## A search of crystals of two elements by longitudinal speed of sound

Among 11 crystals of two elements, one with a longitudinal speed of sound of 5.11 km/s is wanted. Results within 0.10 km/s count as a match. The longitudinal speed of sound comes from revPBE calculations in the unnamed code, done for one candidate after another.

Earlier calculations give the mean nearest-neighbour distance for every candidate. We collect them in the following table.

| candidate | structure | mean nearest-neighbour distance (Å) |
|---|---|---|
| InN | rock salt | 2.366 |
| ZrN | rock salt | 2.306 |
| TiN | rock salt | 2.133 |
| HfIr3 | Cu3Au type | 2.815 |
| CrN | rock salt | 2.092 |
| TaIr3 | Cu3Au type | 2.782 |
| TaN | rock salt | 2.216 |
| ScIr3 | Cu3Au type | 2.799 |
| FeIr3 | Cu3Au type | 2.716 |
| ZrIr3 | Cu3Au type | 2.821 |
| NbN | rock salt | 2.218 |

Among crystals of two elements, a larger mean nearest-neighbour distance mostly goes with a lower longitudinal speed of sound. This is known from earlier results. It helps us choose the next candidate.

1. The first crystal to be calculated is ScIr3. It gives 4.79 km/s.
2. The result falls short of the target. The next crystal needs a smaller mean nearest-neighbour distance. FeIr3 fits this with 2.716 Å. Its result is 5.10 km/s.

This crystal meets the target. No further candidates need to be checked.